For TiNb3N4 (Pm-3m), the pressure is varied until the mean nearest-neighbour distance comes to 2.1399 Å within 0.0020 Å. Runs use Quantum ESPRESSO with PBEsol. Calculations can be run at 0, 5, 10, 15 and 20 GPa and at no other settings.

Starting at 0 GPa, the result is 2.1707 Å. With the value too high, the search moves toward 10 GPa because pressure usually brings the atoms closer together. That run gives 2.1500 Å. A straight line through the last two runs reaches the target at about 14.9 GPa. The nearest available setting, 15 GPa, gives 2.1405 Å. The tolerance is met, which completes the search after three runs.